We're searching for the pressure that gives Sr4ScNbSe8 (C2/m) a mean nearest-neighbour distance of 2.67 Å, plus or minus 0.01 Å, by running PET-OMAD-S in UPET 0.3.1 at several settings. We can only run the calculation at a fixed set of settings, namely 0, 2, 4 and 6 GPa.

At 0 GPa, the first calculation comes out at 2.70 Å. The current value is too high. It is known that pressure usually brings the atoms closer together. Following that, the next setting is 4 GPa, with a result of 2.64 Å. Using a straight line through the two latest runs, we'd expect the target at about 2.0 GPa. We run the nearest setting, 2 GPa, and get 2.67 Å. That meets the target of 2.67 Å within the tolerance. The search took three runs in total.